We want the biaxial strain in the (100) plane at which GeO2 (rutile) has a band gap of 1.08 eV, to within 0.03 eV. The runs use optB86b-vdW in VASP. The available settings are 0, +1.5, +3 and +4.5 %. There are no runs at any other setting.

The first calculation, at 0 %, yields 1.46 eV.

We started at one end of the settings and landed too high. So the search continues on the only side left, with +3 %, giving 1.09 eV.

Inside the tolerance. The search finishes after two runs.